The aim is to find, among 16 crystals that contain oxygen, a crystal whose Young's modulus is 85.8 GPa to within 9.0 GPa. Candidates were calculated one after another using MACE-MPA-0 in MACE 0.3.16. Earlier calculations provide the volume per atom for every candidate, as given in the following table.

<table>
<tr><th>candidate</th><th>volume per atom (Å³)</th></tr>
<tr><td>SrCaAu4O8 (I-4)</td><td>14.10</td></tr>
<tr><td>TiAlBi2O6 (P4/mmm)</td><td>11.76</td></tr>
<tr><td>Sn2PbO4 (P4_2/mbc)</td><td>18.71</td></tr>
<tr><td>Ti2GeSnO8 (P-1)</td><td>10.90</td></tr>
<tr><td>Zn3HgO4 (P3m1)</td><td>13.71</td></tr>
<tr><td>LuYAl2O6 (Imm2)</td><td>10.25</td></tr>
<tr><td>CuSn5O6 (Cm)</td><td>19.84</td></tr>
<tr><td>MgZn4CdO6 (Cmmm)</td><td>10.76</td></tr>
<tr><td>TiSiO4 (F-43m)</td><td>20.87</td></tr>
<tr><td>TiSi2GeO8 (Pm)</td><td>9.08</td></tr>
<tr><td>GeSn3O8 (C2/m)</td><td>11.80</td></tr>
<tr><td>Si3SnO8 (P1)</td><td>19.24</td></tr>
<tr><td>MgBi2O6 (Pmn2_1)</td><td>14.03</td></tr>
<tr><td>AlB5O (C2/m)</td><td>8.58</td></tr>
<tr><td>CdPbO3 (cubic perovskite)</td><td>14.76</td></tr>
<tr><td>Ca2Mg2CdO5 (Immm)</td><td>12.23</td></tr>
</table>

Among crystals that contain oxygen, a larger volume per atom has in earlier results mostly gone together with a lower Young's modulus, and the search makes use of this.

The first candidate is Sn2PbO4, whose Young's modulus comes out as 36.5 GPa. The next candidate is SrCaAu4O8, selected for its smaller volume per atom of 14.10 Å³, since the previous value was too low. Its result is 103.0 GPa. Linear estimate from the last two results: a volume per atom of about 15.29 Å³. The closest remaining candidate is CdPbO3, at 14.76 Å³. It gives 83.3 GPa. Since the value is within the tolerance, this crystal is identified as the one sought, and no further candidates need to be examined.